The aim is to find the share of Si replaced by Ge that brings the shear modulus of Si (diamond) to 44.80 GPa, to within 1.00 GPa. Calculations use SevenNet-l3i5 in SevenNet. Only the settings 0, 25, 50, 75 and 100 % are available for runs.

First, at 75 %: 33.36 GPa.

Too low so far. To find the right direction, a second run at 100 % is made, giving 26.77 GPa.

Drawing a straight line through the last two points puts the target near 32 %. We run the closest available setting, 25 %, and get 44.19 GPa.

Since this falls within the tolerance, no further run is needed.